SiGe (wurtzite): setting the density through the choice of strain along [0001] under uniaxial stress

To find the strain along [0001] under uniaxial stress at which SiGe (wurtzite) has a density of 3.978 g/cm³ (within 0.006 g/cm³), I ran a series of Tersoff calculations in LAMMPS 22 Jul 2025. Runs are possible at -3.6, -2.4, -1.2 and 0 % and at no other settings.

At 0 %, the calculation gives 3.931 g/cm³. Because stretching a crystal usually lowers its density, and the current value is too low, the appropriate next step is −2.4 %. The run there gives 3.991 g/cm³. The next setting, −1.2 %, lies between −2.4 % and 0 %, whose results bracket the target. It gave 3.961 g/cm³. The search ends without a suitable setting. The target of 3.978 g/cm³ lies between the results for −2.4 % and −1.2 %, which are neighbouring settings, but neither result falls within the tolerance. The closer of the two is −2.4 %, with 3.991 g/cm³. A linear interpolation between the two results reaches the target at roughly −1.9 %.